The aim is to find the biaxial strain in the (0001) plane at which AlGa3O6 (R3) has an effective hole mass of 1.70 mₑ, within 0.02 mₑ. Each run is a PBE calculation in Quantum ESPRESSO 7.5. Only the settings -1, 0, +1 and +2 % are available for runs.

At 0 %, the result is 1.51 mₑ. The value is too low, and a single point gives no direction. A second run at +1 % gives 1.62 mₑ. A linear estimate from the last two runs puts the target near +1.7 %. The next run is at +2 %, the closest setting available, and gives 1.74 mₑ. +1 % and +2 % are adjacent and their results straddle 1.70 mₑ. Neither is close enough. +2 % gives the smaller deviation, with 1.74 mₑ. On a straight line, 1.70 mₑ would be reached at about +1.7 %.